At which share of K replaced by Na does the bulk modulus of K2Se (antifluorite) come to 21.37 GPa, within 0.40 GPa? Calculations with PBE in VASP are used to answer this. Only the settings 0, 25, 50, 75 and 100 % were available for the runs.

The search begins at 50 %, with a result of 19.11 GPa. The result lies below the target. To find out which way to move, the next run is made at 25 %, which gives 17.20 GPa.

A straight line through the last two runs reaches the target at about 80 %. The nearest available setting is 75 %, which gives 21.48 GPa. This is within the tolerance, and the search ends after three runs.